### Finding the right share of Ge replaced by Si for the volume per atom of Ge5Sn3 (Cm)

The aim was a volume per atom of 27.29 Å³ for Ge5Sn3 (Cm), within 0.10 Å³, by adjusting the share of Ge replaced by Si. All runs were SCAN calculations in VASP. Bear in mind that the only settings available for runs are 0, 40, 60, 80 and 100 %.

At 80 %, the starting point, the result was 25.48 Å³. Since the result is below the target and one run says nothing about the direction, I ran a second calculation at 60 %, which came to 25.96 Å³. Drawing a straight line through the last two results gives about 5 % for the target. The closest setting I could use was 0 %, and there the result was 27.35 Å³. That falls within the tolerance, so no further runs were needed.

In case it's useful, here is the full set of runs, in the order they were done.

| share replaced (%) | volume per atom (Å³) |
|---|---|
| 80 | 25.48 |
| 60 | 25.96 |
| 0 | 27.35 |